Among 13 crystals that contain magnesium, one with a volume per atom of 19.226 Å³, within 0.700 Å³, is sought. Candidates are calculated one at a time with LDA in CP2K.

Already known for all candidates is the mean atomic mass:

```
candidate,mean atomic mass (u)
MgZn6O7 (R3m),37.76
MgTiO3 (C2/m),24.03
MgHg3Te4 (P-43m),142.06
MgGeN2 (R-3m),31.24
Mg4As2Se (P4/mmm),46.58
MgSb (Pbca),73.03
MgSnO3 (R32),38.20
CaMgAl8Co2 (Cmmm),33.18
CaMg2Bi2 (P-3m1),101.33
MgCN2 (R-3m),16.08
MgGaInSnN4 (Pm),47.95
MgZn2SeS2 (I-4m2),49.69
MgPbSeS (P4/mmm),85.63
```

In earlier results for crystals that contain magnesium, the volume per atom is mostly larger where the mean atomic mass is higher. Candidates are chosen accordingly.

1. For MgZn2SeS2, the first candidate, the volume per atom is 20.935 Å³.
2. Too high. Next is MgSnO3, whose mean atomic mass is lower at 38.20 u, giving 11.015 Å³.
3. A straight line through the last two points calls for a mean atomic mass of about 47.71 u. MgGaInSnN4, whose mean atomic mass is 47.95 u, comes nearest and gives 13.350 Å³.

Mean atomic mass of the wanted crystal, as inferred from the results and the search rule: between 47.95 u and 49.69 u. No untried candidate lies in this range, so the search stops here. The closest value, 20.935 Å³, belongs to MgZn2SeS2.